How I found the pressure for a chosen Drude plasma energy in RhO2 (rutile)

At what pressure does RhO2 (rutile) reach a Drude plasma energy of 3.768 eV, within 0.004 eV? I worked it out with PBEsol calculations in the unnamed plane-wave code. The only settings I can do runs at are 0, 1.5, 3 and 6 GPa.

First I tried 6 GPa. That gives 3.833 eV.

With the first run placed at one end of the range of settings and its result too high, all remaining candidates lie on a single side. Among them, 1.5 GPa comes next, and it gives 3.770 eV. This is close enough to 3.768 eV, so no further runs were needed.